Using HSE06 in the unnamed plane-wave code, I searched 8 crystals of three elements for a formation energy of -2.028 eV/atom, within 0.080 eV/atom, one calculation at a time. I started from the known mean atomic mass of each candidate:

| candidate | structure | mean atomic mass (u) |
|---|---|---|
| Ba5SeS4 | C2/m | 89.39 |
| Ir3SiO8 | Immm | 61.06 |
| Ti2InW | P4/mmm | 98.60 |
| Ir3Ru3W2 | P-6m2 | 155.94 |
| HfMo3N4 | I4/mmm | 65.30 |
| NbBiO4 | I4_1/a | 60.98 |
| WMoO6 | P4/n | 46.97 |
| NbWMo2 | P4/mmm | 117.16 |

Among crystals of three elements, earlier results suggest that a higher mean atomic mass mostly goes with a higher formation energy. That gave me a way to choose. First up is Ir3SiO8, with a formation energy of -1.185 eV/atom. That is too high, so next comes a crystal with a lower mean atomic mass: WMoO6, with 46.97 u. It gives -1.979 eV/atom. This is the crystal I was looking for, and the search ends after two runs.